Using PBEsol in VASP, the mean nearest-neighbour distance of Co2NiSi6 (I4/mmm) is calculated at several values of the biaxial strain in the (001) plane until it comes to 2.293 Å, within 0.002 Å. Only the following settings can be run: -2.4, -1.2, 0, +1.2 and +2.4 %.

At +2.4 % the result is 2.311 Å. So far the result is too high. From physics we know that stretching a crystal usually moves its atoms apart. Following that, the next run is at +1.2 %, which gives 2.302 Å. From the last two results, a straight line meets the target at roughly 0.0 %. The run at 0 %, the closest available, gives 2.293 Å. That is within tolerance: 0 % gives 2.293 Å, after three runs in all.